Dependence of the mean nearest-neighbour distance of Ba2MnFeO6 (P4/mmm) on biaxial strain in the (001) plane

For Ba2MnFeO6 (P4/mmm), the biaxial strain in the (001) plane is sought at which the mean nearest-neighbour distance equals 2.1030 Å within 0.0008 Å. All runs use PBEsol in VASP 6.6.1. Runs exist for -1.6, -0.8, 0, +0.8 and +1.6 % only.

A first calculation at −0.8 % returns 2.0945 Å.
So far the result is too low, and stretching a crystal usually moves its atoms apart. The search therefore moves to +0.8 %, which gives 2.1053 Å.
The runs at −0.8 % and +0.8 % enclose the target. The next one, at 0 %, returns 2.1033 Å.
The search is complete after three runs, since the result lies within the tolerance.
Interpolation between the runs places an exact 2.1030 Å at roughly −0.027 %.